Goal: find one of 10 crystals of three elements with a Young's modulus of 170.3 GPa, within 6.0 GPa. Candidates are calculated one by one with PBE in GPAW.

For each candidate, the volume per atom is known from earlier calculations. The table shows these values.

```
candidate                  volume per atom (Å³)
CsHgF3 (cubic perovskite)                20.371
Cs2SnI6 (Fm-3m)                          48.517
Cs2IBr (P4/mmm)                          46.605
Zn4SO3 (P-43m)                           14.009
SnSiO4 (Cmmm)                            10.214
AlGa5As6 (C222)                          23.921
ZnCd2S3 (P3m1)                           23.914
Ge4Te3S (R3m)                            26.678
ZrSiO4 (F-43m)                           23.767
CaMoO3 (cubic perovskite)                12.338
```

For crystals of three elements, earlier results link the two properties. Those with a larger volume per atom mostly have a lower Young's modulus. The next candidate is chosen on this basis.

The first candidate is SnSiO4. Its Young's modulus comes out as 312.1 GPa. Above the target, so we move to a larger volume per atom. Ge4Te3S has 26.678 Å³ and gives 53.4 GPa. A straight line through the last two results points to a volume per atom of about 19.238 Å³. So CsHgF3, with 20.371 Å³, is next. This gives 44.9 GPa. CsHgF3 goes the wrong way. The volume per atom alone does not decide the result. We continue. Since the value is below the target, we turn to CaMoO3, with a smaller volume per atom of 12.338 Å³. It returns 171.4 GPa. This crystal is the match. The search took four runs.